# Biaxial strain in the (001) plane as a means of setting the in-plane stress of Si3Ge3Sn2 (Pm)

Using VASP 6.6.1 with r2SCAN, we determine the biaxial strain in the (001) plane at which the in-plane stress of Si3Ge3Sn2 (Pm) comes to 2.734 GPa, allowing a tolerance of 0.300 GPa. Runs are limited to -2.4, -1.2, +1.2 and +2.4 %, and no intermediate settings are available.

A first calculation is made at -2.4 % and gives -4.136 GPa.

So far the value is too low. It is known that more stretching needs more tensile stress. The search therefore moves to -1.2 %, which gives -1.965 GPa.

A straight line through the last two runs reaches the target at about +1.4 %. The nearest available setting is +1.2 %, which gives 1.842 GPa.

The change was in the right direction but too small, so we move further to +2.4 % and obtain 3.359 GPa.

The target of 2.734 GPa falls between the results obtained for +1.2 % and +2.4 %, two adjacent settings, and both miss it by more than the tolerance. The search therefore ends with +2.4 % as the closest setting, at 3.359 GPa. A straight line through the two results reaches the target near +1.9 %.